Question: at which pressure does the lattice parameter a of LaAl2 (cubic Laves) reach 7.907 Å, within 0.010 Å? Calculations with PBEsol in VASP are used to answer it. Only the settings 0, 1.5, 3, 4.5 and 6 GPa are accessible to the calculations.

At 0 GPa, the first calculation yields 8.062 Å. With the result too high, the search turns to the side indicated by physics: pressure usually shortens the lattice parameters. Accordingly, 1.5 GPa is run next and returns 8.008 Å. By a linear estimate through the last two points, the target lies at about 4.3 GPa. The next run uses 4.5 GPa and yields 7.911 Å. This is within the tolerance of the target, and the search stops after three runs.